The volume per atom of Ga3AlN4 (P3m1) is to reach 11.094 Å³ within 0.007 Å³. The strain along [11-20] under uniaxial stress needed is found by calculations with r2SCAN in the unnamed plane-wave code. The available settings are limited to -2.25, -1.5, -0.75 and 0 %.

Starting at -1.5 %, the result is 11.046 Å³. 0 % comes next, because the value is too low and stretching a crystal usually gives it more volume. It yields 11.133 Å³. A straight line through the last two runs reaches the target at about -0.67 %. The nearest available setting, -0.75 %, gives 11.090 Å³. That matches 11.094 Å³ within tolerance, and the search stops here, after three runs.